## Identification of a crystal with the required basal-plane thermal expansion coefficient at 300 K among crystals of space group P-3m1

Sought is the crystal among 11 crystals of space group P-3m1 with a basal-plane thermal expansion coefficient at 300 K of 10.5 ×10⁻⁶/K, within 0.4 ×10⁻⁶/K. The basal-plane thermal expansion coefficient at 300 K is calculated one candidate at a time with PBEsol in VASP.

From previous calculations, the shear modulus is available for each candidate. These values are given below.

| candidate | shear modulus (GPa) |
|---|---|
| CaMg2As2 | 38.0 |
| Pb3TeSe2 | 29.0 |
| CaMg2Bi2 | 24.0 |
| SrZn2N2 | 82.7 |
| La2O3 | 44.1 |
| CuPtSb2 | 33.9 |
| CdPb2S3 | 26.5 |
| SrMg2As2 | 37.5 |
| CaMg2Sb2 | 27.4 |
| Hf2TaC2N | 204.5 |
| ZrHf2C3 | 182.2 |

Among crystals of space group P-3m1, a higher shear modulus has mostly been found together with a smaller basal-plane thermal expansion coefficient at 300 K in earlier calculations, and the search is guided accordingly.

First, SrMg2As2 is calculated. Its basal-plane thermal expansion coefficient at 300 K is 11.6 ×10⁻⁶/K. This is too high, so a crystal with a higher shear modulus is taken next: La2O3, with 44.1 GPa. It gives 10.4 ×10⁻⁶/K. The search among the crystals ends here, since this one fulfils the condition.